The target is a mean nearest-neighbour distance of 1.630 Å, with a tolerance of 0.020 Å, and the candidates are 13 crystals that contain nitrogen. Their mean nearest-neighbour distance is calculated individually with SCAN in VASP. The candidates are listed below with their mean atomic mass, which is known beforehand.

```
candidate,mean atomic mass (u)
Sc5ZrN6 (C2/m),33
CrMo3CN3 (Pm),49
BSbN2 (P-4m2),40
Sb2AsN (P-4m2),83
Al3GaB2N6 (P3m1),21
TaCrN2 (Imm2),65
TaMoN2 (P-6m2),76
YScAl2N4 (P4/mmm),30
AlB3N4 (P-43m),14
TiMo2N (P4/nmm),63
TiTa2N (P4/nmm),106
Ti3VCN3 (Amm2),31
Zr2TiTaN2 (Amm2),73
```

For crystals that contain nitrogen, previous calculations indicate that the mean nearest-neighbour distance is mostly larger where the mean atomic mass is higher. The candidates are selected on this basis.

TaMoN2 is calculated first and gives 2.199 Å. This is too high, so a crystal with a lower mean atomic mass is taken next: Al3GaB2N6, with a mean atomic mass of 21 u. It gives 1.724 Å. The value lies above the target. Choosing a lower mean atomic mass, the next candidate is AlB3N4 at 14 u, giving 1.636 Å. With this result the search among the crystals is complete, after three runs.